We look for the biaxial strain in the (001) plane at which the in-plane stress of SnPbTe2 (Pmma) reaches 0.6 GPa within 0.1 GPa, and answer this with optB88-vdW calculations in SIESTA 5.4.2. Calculations are possible at -1, -0.5, +0.5 and +1 % and at no intermediate or further settings.

Our first run uses −0.5 % and returns −0.3 GPa.

The current result is too low. It is known that more stretching needs more tensile stress. The search accordingly steps to +1 %, where the value becomes 0.6 GPa.

This is close enough to the target of 0.6 GPa, which ends the search after two runs.